At which strain along [010] under uniaxial stress does the density of SrHfRu2Ge2 (Pmn2_1) reach 8.77 g/cm³, within 0.01 g/cm³? This was determined by PBE calculations in GPAW 26.7.0. The available settings are limited to -1, 0, +1 and +2 %.

The search begins at 0 %, where the result is 8.72 g/cm³. The result up to this point is too low. Given that stretching a crystal usually lowers its density, the setting −1 % is taken next, and it gives 8.77 g/cm³. The result is within the tolerance, so no further runs are needed. The search required two runs in total.